## Selecting a crystal with a set formation energy from crystals of three elements

Task: find which of 11 crystals of three elements has a formation energy of -3.18 eV/atom, within 0.10 eV/atom. The formation energy is calculated for one candidate at a time with PBE+U in VASP. The following table gives the mean atomic mass of every candidate, known in advance.

```
candidate,mean atomic mass (u)
Mn2Tl2O5 (Cmc2_1),66.5
Nb2Mn2O7 (Fd-3m),37.1
Ni2WO6 (P4_2/mnm),44.1
Eu2LuGe3 (Fddd),116.1
Eu3Au8Sn4 (P6_3mc),167.1
Ba4Fe2O7 (P2_1/c),59.5
NiAuF3 (R-3),62.5
YMnF6 (P4_2/mcm),32.2
Eu6Al22Sn (Fm-3m),56.0
EuB2C (Pbam),46.4
NaVF4 (P2_1/c),25.0
```

In earlier results on crystals of three elements, mean atomic masses and formation energies mostly rise together, a higher mean atomic mass going with a higher formation energy. The search relies on this. The first candidate is Eu6Al22Sn, with a formation energy of -0.16 eV/atom. Next, with a lower mean atomic mass: NaVF4 (25.0 u), giving -3.20 eV/atom. The crystal therefore meets the target -3.18 eV/atom, which completes the search.